Question: at what biaxial strain in the (001) plane does the density of K2PtBr4 (P4/mmm) reach 4.061 g/cm³, within 0.010 g/cm³? I answered this with r2SCAN calculations in VASP 6.6.1. There are no runs outside -2, -1, 0, +1 and +2 %, so intermediate settings cannot be checked.

The initial calculation at 0 % gives 4.141 g/cm³. Current result: too high. Stretching a crystal usually lowers its density, so the correction points one way, and +2 % is the next run. It gives 4.027 g/cm³. A straight-line estimate through the last two runs gives about +1.4 %. Running the nearest setting, +1 %, yields 4.084 g/cm³. The search ends without a setting inside the tolerance. 4.061 g/cm³ lies between the results of the neighbouring settings +1 % and +2 %. Of the two, +1 % is closer, with 4.084 g/cm³. Drawing a straight line between both results gives about +1.4 % at the target.